The search looks among 13 crystals with the rock-salt structure for one with a minimum direct gap of 3.562 eV, to within 0.300 eV. Candidates are calculated one after the other with PBEsol in VASP 6.6.1.

The table below gives the mean atomic mass of every candidate, which is known in advance.

| candidate | mean atomic mass (u) |
|---|---|
| CuCl | 49 |
| SrTe | 108 |
| LiBr | 43 |
| CaO | 28 |
| BeO | 13 |
| NaI | 75 |
| CsBr | 106 |
| LiF | 13 |
| LiCl | 21 |
| RbH | 43 |
| KI | 83 |
| InF | 67 |
| LiI | 67 |

In earlier results for crystals with the rock-salt structure, mean atomic mass and minimum direct gap have mostly moved in opposite directions, a higher mean atomic mass going with a smaller minimum direct gap. This helps decide which candidate to try.

The first candidate is SrTe, with a minimum direct gap of 2.312 eV.

Too low, so KI is tried next, with a lower mean atomic mass of 83 u. Its result is 3.860 eV.

This crystal is the one that was looked for, so the search ends after two runs.